Goal: find the strain along [001] under uniaxial stress at which the minimum direct gap of KLaTi2O6 (Amm2) reaches 2.675 eV, within 0.030 eV. We run PBE calculations in VASP. The only settings we can calculate are -2, -1, 0, +1 and +2 %.

Starting point 0 %. Result: 2.490 eV. Too low so far, and the direction is unclear from a single run. We add a run at +1 %: 2.611 eV. The value moves toward the target but does not reach it, so we go further to +2 %: 2.688 eV. The value is close enough to 2.675 eV, so the search closes after three runs.